The aim was to find the biaxial strain in the (0001) plane at which the volume per atom of AlCuO2 (R-3m) reached 9.941 Å³, within 0.030 Å³. This was done with PET-OMat-S calculations in UPET. The calculations were restricted to the settings -1.6, -0.8, 0, +0.8 and +1.6 %, and no other values were accessible.

The first value obtained, at 0 %, was 10.197 Å³. The value so far was too high. Since stretching a crystal usually gives it more volume, the next run used −0.8 %, which gave 10.060 Å³. A straight line through the last two runs reached the target at about −1.49 %. The nearest available setting was −1.6 %, which gave 9.925 Å³. The search was therefore finished, having reached 9.941 Å³ within the tolerance.